This memo describes a search among 14 crystals that contain tungsten for one with a formation energy of -0.4014 eV/atom, within 0.0300 eV/atom. Candidates are calculated one by one with PBE in GPAW.

The mean atomic masses of the candidates are known beforehand and are tabulated below.

| candidate | structure | mean atomic mass (u) |
|---|---|---|
| TiWC | Pna2_1 | 81.24 |
| TaWSi2Ge2 | C2/m | 94.37 |
| HfW3C4 | P-43m | 97.26 |
| W2C | Pbcn | 126.56 |
| TaW2Si6 | C222 | 79.68 |
| WAs | wurtzite | 129.38 |
| TiAl6W | P4/mmm | 49.20 |
| NbWSi4 | P4/mmm | 64.85 |
| YW6P4Cl4 | P-1 | 97.18 |
| WSiGe | Pm | 94.85 |
| TiTaAl9W | Fmm2 | 54.62 |
| SrWO4 | I4_1/a | 55.91 |
| Hf4W2BN | P-3m1 | 138.31 |
| V3WSi8 | Immm | 46.78 |

Previous results for crystals that contain tungsten suggest that a higher mean atomic mass is mostly accompanied by a higher formation energy. The next candidate is chosen on this basis.

Starting with WSiGe, the calculation yields a formation energy of -0.1075 eV/atom. The result lies above the target, so TaW2Si6 is taken next because of its lower mean atomic mass of 79.68 u. It gives -0.3318 eV/atom. To lower the result, the next crystal has a lower mean atomic mass: NbWSi4, at 64.85 u. Its calculation gives -0.4055 eV/atom. This crystal matches the target of -0.4014 eV/atom within the tolerance. The search ends after three runs.